This entry searches 12 crystals that contain phosphorus for one with a Debye temperature of 837.9 K, allowing 20.0 K. I calculate candidates in turn with GFN1-xTB, using tblite. The mean nearest-neighbour distance of each candidate is known from earlier calculations and is listed below.

| candidate | structure | mean nearest-neighbour distance (Å) |
|---|---|---|
| Ga8Sb2As3P3 | Pm | 2.48 |
| B2PN | P-4m2 | 1.75 |
| Ga5As2P3 | R3m | 2.45 |
| Al2InAsP2 | Imm2 | 2.43 |
| Al2InP3 | P3m1 | 2.42 |
| AlGa2In3P6 | Cm | 2.44 |
| Ga4SbAsP2 | P-42m | 2.49 |
| Al2Ga4As5P | P1 | 2.42 |
| Al3Ga2InAs5P | Cm | 2.42 |
| Al3AsP2 | Imm2 | 2.39 |
| Al2In3P5 | R3m | 2.48 |
| Al3Ga2InP6 | P31m | 2.42 |

For crystals that contain phosphorus, those whose mean nearest-neighbour distance is larger have mostly had a Debye temperature that is lower, according to earlier results. That guides which candidate comes next. The first candidate is Ga8Sb2As3P3, and its Debye temperature comes out as 285.1 K. Below target. The next choice is B2PN, with a smaller mean nearest-neighbour distance of 1.75 Å, giving 1239.7 K. Since the value is too high, a larger mean nearest-neighbour distance is needed. Al2InP3 has 2.42 Å and gives 368.5 K. The value falls short, so I move to Al3AsP2, where the mean nearest-neighbour distance is smaller (2.39 Å). It gives 423.7 K. Summary after four runs: the search found no crystal. With 837.9 K as the target, the search rule and the results in hand place the wanted mean nearest-neighbour distance between 1.75 Å and 2.39 Å, and no remaining candidate has a value there. The closest result was 1239.7 K, for B2PN.